For KSrHfBiO6 (F-43m), the biaxial strain in the (001) plane that gives a mean nearest-neighbour distance of 2.2373 Å within 0.0007 Å is determined with PET-OMAD-S, using UPET 0.3.1. Calculations can be carried out at 0, +0.75, +1.5 and +2.25 % and at no other settings.

A value of 2.2231 Å results from the initial run at 0 %. Because stretching a crystal usually moves its atoms apart, and the value so far is too low, the search was moved to +0.75 %. A value of 2.2275 Å was found. The last two runs, joined by a straight line, point to about +2.42 %. The nearest setting that can be used is +2.25 %, where 2.2371 Å is found. With this, 2.2373 Å is reached within the tolerance, and no further setting is tried.

A complete list of the runs, in the order in which they were carried out, is given below.

| strain (%) | mean nearest-neighbour distance (Å) |
|---|---|
| 0 | 2.2231 |
| 0.75 | 2.2275 |
| 2.25 | 2.2371 |